The question is which pressure gives ZrTi4N5 (Immm) a volume per atom of 9.284 Å³, allowing a deviation of 0.010 Å³. I answer it with tblite, at the GFN1-xTB level. Calculations can be done at 0, 1.5, 3 and 6 GPa and at no other settings.

Beginning with 6 GPa, I get 9.116 Å³.

I next try 1.5 GPa, because the current value is too low and pressure lowers the volume per atom. The run gives 9.283 Å³. The result falls inside the tolerance, and I stop the search at this point.